**Screening crystals that contain lanthanum for a target minimum direct gap**

Here is how I searched 12 crystals that contain lanthanum for a minimum direct gap of 4.890 eV, within 0.100 eV. The runs used PBE in CP2K 2026.2, one candidate at a time. Earlier calculations give the formation energy for each candidate:

| candidate | formation energy (eV/atom) |
|---|---|
| LaScAl2O6 (P2_1/c) | -3.036 |
| La2ZnO4 (Cmce) | -2.699 |
| CaLa2HfO6 (P2_1/c) | -3.400 |
| NaLaTi2O6 (P4/mmm) | -3.026 |
| La2PdO4 (Cmce) | -2.417 |
| LaYAl2O6 (P-3m1) | -3.099 |
| LaYSc2O6 (R32) | -3.462 |
| La2LuInO6 (R3) | -2.864 |
| K2LaLuTe4 (C2/m) | -1.428 |
| La2ZrPbO6 (R-3) | -2.837 |
| LaY2AlO6 (P3m1) | -3.042 |
| NaLaZrHfO6 (I-4) | -3.226 |

Among crystals that contain lanthanum, a higher formation energy mostly goes with a smaller minimum direct gap. That guides the choice here.

1. The first run was for LaScAl2O6. It gave a minimum direct gap of 3.645 eV.
2. Too low. Next was CaLa2HfO6, with a lower formation energy of -3.400 eV/atom. The result was 4.924 eV.

That matches 4.890 eV within the tolerance. This is the one. It took two runs.